# Identifying one of the crystals that contain aluminium with a specified transverse speed of sound

This entry records a search among 10 crystals that contain aluminium for one with a transverse speed of sound of 2.63 km/s, to within 0.10 km/s. Candidates are calculated one after another using PET-OMat-S in UPET. The mean nearest-neighbour distance of each candidate is known from earlier calculations and is listed below.

| candidate | structure | mean nearest-neighbour distance (Å) |
|---|---|---|
| Al3Cu2Ru | P4/mmm | 2.5819 |
| AlGa2AsN2 | Pm | 2.0162 |
| TaAlCoCu | P4mm | 2.5302 |
| Al4InN5 | Immm | 2.0325 |
| AlP | zinc blende | 2.3849 |
| ScAl2GaN4 | R-3m | 2.0974 |
| Al2NiS4 | C2/m | 2.3813 |
| Al2GaInSbAs3 | Pm | 2.5558 |
| Al3Sn | Cmmm | 3.0172 |
| TaNbAl2O8 | Cm | 1.8803 |

Among crystals that contain aluminium, a larger mean nearest-neighbour distance has in earlier results mostly gone with a lower transverse speed of sound, and the selection is made accordingly.

The first calculation, for TaNbAl2O8, yielded 3.87 km/s. The value lies above the target. The next calculation was for Al2NiS4, which has a larger mean nearest-neighbour distance (2.3813 Å), and the result was 3.19 km/s. Too high. Following the rule of thumb, TaAlCoCu was chosen next for its larger mean nearest-neighbour distance of 2.5302 Å, and it gave 2.69 km/s. The result matches the target of 2.63 km/s, so this is the crystal that was looked for. The search took three runs.